Which of 10 crystals that contain phosphorus has a density of 9.825 g/cm³, within 0.090 g/cm³? The density is calculated with r2SCAN in the unnamed plane-wave code, one candidate at a time. The following table gives the known mean atomic mass of every candidate.

```json
[
  {"candidate": "Ga3SbAsP (Imm2)", "mean atomic mass (u)": 73},
  {"candidate": "Al2GaP3 (P3m1)", "mean atomic mass (u)": 36},
  {"candidate": "AlGa3Sb3P (R3m)", "mean atomic mass (u)": 79},
  {"candidate": "Al2Ga3SbP4 (R3m)", "mean atomic mass (u)": 51},
  {"candidate": "Pb4Bi2PN (Amm2)", "mean atomic mass (u)": 161},
  {"candidate": "Al5GaP6 (Pmm2)", "mean atomic mass (u)": 33},
  {"candidate": "AlGa2P3 (Imm2)", "mean atomic mass (u)": 43},
  {"candidate": "Ga3In3Sb2As2P2 (Pmm2)", "mean atomic mass (u)": 84},
  {"candidate": "Sc2GaP3 (P-6m2)", "mean atomic mass (u)": 42},
  {"candidate": "Ga4Cu2P2Se3S (C2)", "mean atomic mass (u)": 61}
]
```

Earlier results for crystals that contain phosphorus show that those with a higher mean atomic mass mostly have a higher density. This guides the choice of candidates.

The calculation for Ga3In3Sb2As2P2, the first candidate, gives a density of 5.244 g/cm³. Since the value falls short of the target, we turn to a crystal with a higher mean atomic mass, Pb4Bi2PN (161 u). Its result is 9.863 g/cm³. This matches the target of 9.825 g/cm³ within the tolerance. The crystal sought has been found.